### Searching over share of Sr replaced by Ca for a target band gap in SrS (rock salt)

Our question: at what share of Sr replaced by Ca does the band gap of SrS (rock salt) reach 2.35 eV, within 0.01 eV? We answer it with PBE calculations in FLEUR MaX-R8.1. All structures had already been relaxed with PBEsol. The calculations here used those structures. The available settings are 0, 25, 50, 75 and 100 %. No values in between can be computed here.

First try: 100 %. This gives 2.28 eV. The first run sat at the edge of the available settings. Its result was too low, so every remaining candidate lies on one side. We try 50 % and get 2.35 eV. That is within the tolerance, so the search ends.